## Tuning the lattice parameter a of Mg3P2 (Pn-3m) by share of P replaced by As

At which share of P replaced by As does the lattice parameter a of Mg3P2 (Pn-3m) equal 6.123 Å, within 0.009 Å? PBEsol calculations in Quantum ESPRESSO 7.5 are used to answer this. Runs are available at 0, 25, 50, 75 and 100 % and at no intermediate or further settings.

The first run, at 100 %, gives 6.166 Å. The first run used a setting at one end of the available range, and the result was too high. Only settings on one side are therefore left, and 50 % was run next. It gave 6.072 Å.

A linear estimate from the last two results gives about 77 %. The closest setting that can be used is 75 %, and it gives 6.118 Å. This is sufficiently close to the target of 6.123 Å, so the search ends after three runs.